We want the share of Ni replaced by Cu at which the distance to the site's neighbours of Ni (hcp) reaches 2.4647 Å, within 0.0001 Å. PBEsol calculations in the unnamed plane-wave code answer this. Our data set gives results at 0, 2.78, 4.17 and 6.25 % only.

We begin with 2.78 %. This gives 2.4632 Å.
The result lies too low. A single run cannot show the trend. We test 0 % and get 2.4507 Å.
Wrong direction. We switch to 6.25 % on the other side and get 2.4649 Å.
The target lies between the results at 2.78 % and 6.25 %. So we try 4.17 %, between the two. It gives 2.4643 Å.
Two neighbouring settings, 4.17 % and 6.25 %, enclose the target of 2.4647 Å. Still, both results miss the tolerance, and no setting lies between them. We take 6.25 % as the closest, at 2.4649 Å. The straight-line estimate for the target is about 5.6 %.

The table lists every run above in the order it was made.

```
share replaced (%)	mean distance to neighbours (Å)
2.78	2.4632
0	2.4507
6.25	2.4649
4.17	2.4643
```